Question: which of the 10 crystals that contain bismuth reaches an effective hole mass of 0.7 mₑ, within 0.1 mₑ? It is answered by calculating one candidate at a time with LDA (VWN) in FLEUR. The crystal structures were relaxed beforehand with another method, PBEsol.

The minimum direct gap of each candidate is known from earlier calculations:

\begin{tabular}{lr}
\hline
candidate & minimum direct gap (eV) \\
\hline
RbBiTe2 (R-3m) & 1.164 \\
CaMg2Bi2 (P-3m1) & 0.481 \\
AlBi3O6 (R3) & 2.349 \\
Cs2LiBiBr6 (Fm-3m) & 3.149 \\
GaBiO3 (P6\_3/mmc) & 1.700 \\
Sc2BiBrO4 (P4/mmm) & 2.352 \\
Li3Bi (Fm-3m) & 1.119 \\
CsBiS2 (R-3m) & 1.521 \\
Sc2BiIO4 (P4/mmm) & 2.138 \\
AlBiO3 (R3m) & 2.867 \\
\hline
\end{tabular}

Among crystals that contain bismuth, a larger minimum direct gap has mostly gone with a larger effective hole mass in earlier results, so the search uses this as a guide.

For Cs2LiBiBr6, the first candidate, the calculation gives 1.4 mₑ. Above the target: a smaller minimum direct gap is needed, and Sc2BiIO4, at 2.138 eV, gives 0.9 mₑ. Next comes GaBiO3, whose minimum direct gap of 1.700 eV is nearest to 1.734 eV, where a straight line through the last two results reaches the target. It gives 1.3 mₑ. The rule of thumb fails for GaBiO3, whose result moved away from the target. Since minimum direct gap does not settle it alone, the search goes on. To bring the value down, Li3Bi is taken next, since its minimum direct gap is smaller (1.119 eV). The result is 0.2 mₑ. The straight line through the last two points meets the target at a minimum direct gap near 1.383 eV. The candidate closest to this is CsBiS2 (1.521 eV): 0.7 mₑ. Here the crystal meets the target of 0.7 mₑ, and no further candidates need checking.